We ask what share of O replaced by S brings the volume per atom of BPO4 (I-4) to 15.277 Å³, allowing a deviation of 0.400 Å³. The answer is sought through calculations with MACE-MPA-0 in MACE. At our disposal are runs at the settings 0, 25, 50, 75 and 100 % and at no others, and it is within this set that the answer has to be found.

Starting at 0 %, one obtains 11.071 Å³. The search began at an end of the available settings, where the result proved too low. With every remaining option on the opposite side, the natural next step was 25 %, and it produced 13.306 Å³.

On a linear estimate based on the last two runs the target lies at roughly 47 %. Of the settings available, 50 % comes closest, and there the result is 15.528 Å³. The result falls within the tolerance of the target, and the search is complete after three runs.

All of these calculations are gathered in the table that follows, in the order in which they were performed.

```
share replaced (%),volume per atom (Å³)
0,11.071
25,13.306
50,15.528
```